Goal: a Fermi velocity of 3.706 ×10⁵ m/s, within 0.300 ×10⁵ m/s, among 12 crystals of space group I-4m2. Candidates are run singly with PBEsol in VASP.

The candidates and their mean nearest-neighbour distances, from earlier calculations:

```
candidate  mean nearest-neighbour distance (Å)
SnSb                                      3.08
TiGaAgRu                                  2.66
CoCuPt2                                   2.62
TiAl2Ir                                   2.73
AlCoNiRh                                  2.54
MgCdSi                                    2.79
AlCuPt2                                   2.65
SnBi                                      3.15
Ni2PdPt                                   2.60
MgAl2Ga                                   2.91
PtSi                                      2.47
NiPtSi                                    2.37
```

Earlier results for crystals of space group I-4m2 mostly pair a larger mean nearest-neighbour distance with a higher Fermi velocity. The next candidate is chosen on that basis.

The search starts with AlCoNiRh: Fermi velocity is 2.544 ×10⁵ m/s. The value is too low. CoCuPt2, whose mean nearest-neighbour distance is larger at 2.62 Å, gives 2.637 ×10⁵ m/s. To raise the value, TiGaAgRu (mean nearest-neighbour distance 2.66 Å, so larger) is tried: 3.714 ×10⁵ m/s. This is close enough to 3.706 ×10⁵ m/s. The crystal sought has been found after three runs.